### Finding a crystal with a target ionisation energy among films with (10-10) faces

Goal: find, among 16 films with (10-10) faces, one with an ionisation energy of 6.78 eV (±0.10 eV). Each candidate is calculated in turn with PBEsol in Quantum ESPRESSO. Each candidate's band gap, from earlier calculations:

```
candidate,crystal structure,film,band gap (eV)
HgTe(10-10),P3_221,13.0 Å,0.841
BaSr2O3(10-10),P-3m1,12.8 Å,0.603
GaAs(10-10),wurtzite,6.9 Å,1.040
YF3(10-10),P-3m1,6.8 Å,7.157
AlGaCu2O4(10-10),P-3m1,10.1 Å,0.961
AlGa3In2N6(10-10),P31m,14.8 Å,1.238
GaInCu2O4(10-10),P-3m1,8.2 Å,0.370
AlP(10-10),wurtzite,6.7 Å,1.727
BaCa2F6(10-10),P-3m1,14.0 Å,5.640
Sc2InN3(10-10),P-3m1,8.4 Å,0.259
AgCl(10-10),wurtzite,10.9 Å,1.492
Sc2GaInO6(10-10),P-3m1,8.7 Å,2.042
GaN(10-10),wurtzite,13.8 Å,1.642
Ti2InN3(10-10),P-3m1,5.3 Å,0.871
NaS(10-10),P-62m,17.6 Å,0.231
ZnO(10-10),wurtzite,8.4 Å,1.019
```

The choice uses a trend from earlier results for films with (10-10) faces: where the band gap is larger, the ionisation energy is mostly higher too. Starting with Ti2InN3(10-10): 5.56 eV. As the value fell short of the target, AlP(10-10), whose band gap is larger at 1.727 eV, was calculated next and gave 5.77 eV. Linear estimate: the target sits at a band gap near 5.844 eV. Of the remaining candidates, BaCa2F6(10-10) (5.640 eV) is closest, giving 6.76 eV. This crystal fits, so the search stops.